The Young's modulus of 10 crystals that contain fluorine is computed candidate by candidate at the PBEsol level in VASP 6.6.1 until a value of 69 GPa within 2 GPa is obtained.

Earlier calculations provide the volume per atom of every candidate, and these values are collected below.

```
candidate                  volume per atom (Å³)
Cs2HF (R-3m)                             28.293
Rb4ClF3 (Pm-3m)                          26.361
RbCdF3 (cubic perovskite)                17.294
CsLi3F4 (Pm-3m)                          16.574
CsK3F4 (Pm-3m)                           21.217
Na4HF3 (Pm-3m)                           12.636
K4Cl3F (Pm-3m)                           28.282
CsNa3F4 (Pm-3m)                          18.073
In2SiF6 (Fm-3m)                          16.271
NaAgF2 (P4/mmm)                          13.894
```

The choice of candidates is guided by earlier results for crystals that contain fluorine, in which those with a larger volume per atom mostly show a lower Young's modulus.

1. Calculation of the first candidate, Rb4ClF3, gives 30 GPa.
2. A smaller volume per atom is sought next because the value is too low, and NaAgF2, with a volume per atom of 13.894 Å³, gives 42 GPa.
3. The result lies below the target, and the next candidate is therefore Na4HF3, whose volume per atom is smaller at 12.636 Å³. A value of 70 GPa is obtained.

This result is within the tolerance, so this crystal was identified as the one sought.